Calculations with PBEsol0 in VASP 6.6.1 are performed on one candidate at a time to find which of 12 crystals that contain gallium has a minimum direct gap of 2.011 eV, within 0.200 eV. The crystal structures had previously been relaxed with PBEsol. Known values of the mean atomic mass for the candidates are collected in the following table.

| candidate | structure | mean atomic mass (u) |
|---|---|---|
| AlGaO3 | R32 | 28.9 |
| YScGaN3 | P3m1 | 40.9 |
| GaIn2N3 | I4/mmm | 56.9 |
| ScGaIn2O6 | R3 | 44.0 |
| GaInAs2 | R3m | 83.6 |
| Sc2GaN3 | I4/mmm | 33.6 |
| ScGaO3 | R32 | 32.5 |
| GaN | wurtzite | 41.9 |
| ScAl2GaN4 | P-42m | 28.1 |
| Al2GaAs3 | P3m1 | 58.1 |
| GaAl3As4 | P-43m | 56.3 |
| Ga5InAs6 | P3m1 | 76.1 |

Earlier results indicate that, within crystals that contain gallium, the minimum direct gap mostly falls as the mean atomic mass rises: those with a higher mean atomic mass have a smaller minimum direct gap. The search was directed on this basis.

The first crystal examined is GaIn2N3, and its minimum direct gap is 2.671 eV. The value is too high, and Al2GaAs3, having a higher mean atomic mass of 58.1 u, is therefore examined. It gives 2.556 eV. To lower the result, a crystal with a higher mean atomic mass is selected: Ga5InAs6 (76.1 u). Its calculation yields 1.470 eV. No further crystal was identified. From the results obtained so far and the rule used to guide the search, the desired crystal is expected to have a mean atomic mass between 58.1 u and 76.1 u, yet none of the remaining candidates falls in this interval. The closest value was found for Ga5InAs6, at 1.470 eV.